### Matching a wanted formation energy with one of the crystals of space group P-43m that contain sulfur

Which of 11 crystals of space group P-43m that contain sulfur has a formation energy of −0.7296 eV/atom, within 0.0300 eV/atom? We calculate the formation energy for one candidate at a time, with PBEsol in Quantum ESPRESSO 7.5.

Each candidate's mean nearest-neighbour distance is known from earlier calculations and is shown below.

| candidate | mean nearest-neighbour distance (Å) |
|---|---|
| Tl4MoS4 | 2.6605 |
| Cu4SO | 1.8758 |
| Rb4WS4 | 2.7456 |
| Rb4CrS4 | 2.6730 |
| Au4SO | 2.0810 |
| VCu3S4 | 2.2268 |
| TaCu3S4 | 2.3163 |
| NbAg3S4 | 2.3978 |
| Rb4RuS4 | 2.7063 |
| Hg4Te3S | 2.6785 |
| Rb4MoS4 | 2.7500 |

In earlier results for crystals of space group P-43m that contain sulfur, the formation energy mostly falls as the mean nearest-neighbour distance rises, so a larger mean nearest-neighbour distance points to a lower formation energy. This guides our choice.

First comes TaCu3S4: −0.6303 eV/atom. That is too high, so the next crystal should have a larger mean nearest-neighbour distance: Tl4MoS4, with 2.6605 Å. It gives −0.2830 eV/atom. The rule of thumb fails for Tl4MoS4: its result moved away from the target. The mean nearest-neighbour distance is not the whole story, so we go on. To come down, we choose Rb4MoS4, whose mean nearest-neighbour distance is larger, at 2.7500 Å. Its result is −0.8668 eV/atom. Fitting a straight line to the last two points suggests a mean nearest-neighbour distance of about 2.7290 Å. The candidate closest to that is Rb4WS4 (2.7456 Å): −0.7767 eV/atom. This lies below the target. A crystal with a smaller mean nearest-neighbour distance comes next, namely Rb4RuS4 (2.7063 Å), and the result is −0.7160 eV/atom. So this is the crystal we wanted, found after five runs.